# Choice of the pressure for a wanted change in volume per atom in Ce2YScO6 (P3m1)

The pressure is sought at which the change in volume per atom of Ce2YScO6 (P3m1) reaches −1.554 %, within 0.200 %. This is answered by calculations with CHGNet 0.3.0 in the chgnet package. Calculations can be carried out at 2, 4, 6 and 8 GPa, and at no other settings.

The first run is made at 6 GPa. It gives −4.649 %.

This is too low. From one run, the direction is not known. So a second run is made at 2 GPa. It gives −1.589 %. With this, the tolerance is met after two runs. No further runs are made.